Screening films with (101) faces for a target electron affinity

The aim of this search is to find which of 10 films with (101) faces has an electron affinity of 3.99 eV, within 0.10 eV. The electron affinity is calculated for one candidate at a time with LDA in VASP.

For each candidate, the band gap has been determined in earlier calculations. These values are as follows.

| candidate | crystal structure | film | band gap (eV) |
|---|---|---|---|
| TlSe(101) | I4/mcm | 5.2 Å | 0.6 |
| GeO2(101) | – | 7 Å, O at the surface | 1.2 |
| Ge(101) | I4/mmm | 10.3 Å, H-capped | 0.5 |
| Zn2GeS4(101) | I-42m | 14.0 Å | 2.4 |
| YClO(101) | P4/nmm | 9.9 Å | 4.2 |
| C(101) | I4/mmm | 6.5 Å, H-capped | 2.4 |
| Ge3S2O4(101) | – | 7 Å, S at the surface | 1.1 |
| InTlTe2(101) | I4/mcm | 8.1 Å | 0.7 |
| Bi2SeO2(101) | I4/mmm | 3.7 Å | 1.7 |
| SiO2(101) | P4_12_12 | 8.0 Å | 5.4 |

The choice among the candidates draws on earlier results for films with (101) faces, in which those with a larger band gap mostly have a smaller electron affinity. The first candidate is YClO(101), whose electron affinity comes out as 2.46 eV. The last result is too low, so a crystal with a smaller band gap was taken next: C(101), with a band gap of 2.4 eV. It gave 1.11 eV. The result for C(101) did not follow the rule of thumb and moved away from the target. The band gap is therefore not the sole determinant, and the search continues. As the value is too low, the search moved to a smaller band gap, taking Ge(101) (0.5 eV). The outcome was 4.02 eV. This crystal is therefore the one sought, and the search is concluded after three runs.